# Selecting among crystals that contain gallium by volume per atom

Among 10 crystals that contain gallium, we want the one whose volume per atom lies within 0.50 Å³ of 23.65 Å³. We calculate the volume per atom for one candidate at a time with LDA, using SIESTA 5.4.2.

The mean atomic mass is already known for every candidate and is listed below.

```
candidate   structure  mean atomic mass (u)
Ga2Sb3AsN4       Imm2                    64
Ga4TeSe2S        P3m1                    75
ScGaIn2N4         R3m                    50
Ga4Sb3As           Cm                    90
GaInAsP            Pm                    73
Ga4SbAsP4         R3m                    60
Y3Ga2In3N8         Cm                    54
AlGaSe3            Cm                    67
GaCl3            R-3c                    44
Ga2InP3            Cm                    58
```

We rely on a trend seen earlier for crystals that contain gallium: where the mean atomic mass is higher, the volume per atom is mostly larger as well. This helps decide which candidate comes next. We start with Ga2InP3. It gives 21.59 Å³. Too low. We move to a crystal with a higher mean atomic mass, namely Ga2Sb3AsN4 (64 u), which gives 16.65 Å³. With Ga2Sb3AsN4, the value moved further from the target, which the rule of thumb did not predict. Mean atomic mass alone is not enough, so we keep searching. To bring the value up toward the target, we try a higher mean atomic mass. Ga4Sb3As, at 90 u, gives 26.69 Å³. Too high. We move to a crystal with a lower mean atomic mass, namely Ga4TeSe2S (75 u), which gives 23.99 Å³. That result is within the tolerance, so this crystal is the one sought.